Adjusting pressure to set the lattice parameter c of Na3PS4 (P-42_1c)

The aim was a lattice parameter c of 6.68 Å for Na3PS4 (P-42_1c), with a tolerance of 0.02 Å, reached by varying the pressure. All runs were done in VASP at the LDA level. Runs were available for 0, 1.5, 3 and 6 GPa, and only for these.

At 1.5 GPa, the starting point, the result was 6.78 Å. The value so far was too high. Because pressure usually shortens the lattice parameters, the next run used 3 GPa, which gave 6.69 Å. Since this met the target within the tolerance, the search was complete after two runs.